For Cu (hcp), the biaxial strain in the (11-20) plane is sought at which the Fermi velocity comes to 10.08 ×10⁵ m/s, with a tolerance of 0.01 ×10⁵ m/s. Each run uses LDA as implemented in CP2K. The available runs are restricted to the settings 0, +1, +2 and +3 %.

A first calculation at 0 % gives 10.00 ×10⁵ m/s. Because the initial run was made at the extreme setting and its value was too low, the search could continue in one direction only. At +2 % the value is 10.04 ×10⁵ m/s. Moving further in the same direction, to +3 %, gives 10.08 ×10⁵ m/s, since the previous step was insufficient. This lies within the tolerance, and the search is complete after three runs.

A record of all runs, in the sequence performed, is given in the table below.

```
strain (%),mean Fermi velocity (×10⁵ m/s)
0,10.00
2,10.04
3,10.08
```